A maximum zone-centre phonon frequency without LO shift of 148 cm⁻¹, within 1 cm⁻¹, was sought for Sn (I4_1/amd) by varying the biaxial strain in the (001) plane. All runs were performed with PBEsol in the unnamed plane-wave code. Results can be obtained at -2.4, -1.6, -0.8 and 0 %, and at no other settings.

The calculation at 0 %, the first of the series, gave 132 cm⁻¹.

Since the first run, at the outermost setting, gave too low a value, only one direction was left open. Accordingly, −1.6 % was examined next, and 144 cm⁻¹ was obtained.

According to a straight line through the two latest results, the target lies at about −2.13 %. At −2.4 %, the nearest possible setting, 150 cm⁻¹ was obtained.

No setting was found to meet the target. Results for −2.4 % and −1.6 %, which are adjacent among the available settings, enclose 148 cm⁻¹, yet both lie outside the tolerance. Linear interpolation places the target near −2.13 %. The closest result, 150 cm⁻¹, was obtained for −2.4 %.